My aim in this section is to find the biaxial strain in the (001) plane at which BaSrCuP2 (Cmc2_1) attains a mean nearest-neighbour distance of 2.650 Å, to within 0.001 Å. The calculations were done with r2SCAN, using GPAW. Calculations are available only at the following settings: -1, 0, +1 and +2 %.

A first calculation at 0 % yields 2.646 Å. The value so far is too low. Since stretching a crystal usually moves its atoms apart, I move to +2 %, which gives 2.658 Å.

Drawing a straight line through the two most recent points, I expect the target at about +0.7 %. The nearest setting I can use is +1 %, giving 2.652 Å. The closest I can get is +1 %, which gives 2.652 Å. The target of 2.650 Å lies between the results for 0 % and +1 %, neighbouring settings with no other available setting between them, and neither is within the tolerance. Joining the two results by a straight line, I find the target at about +0.7 %.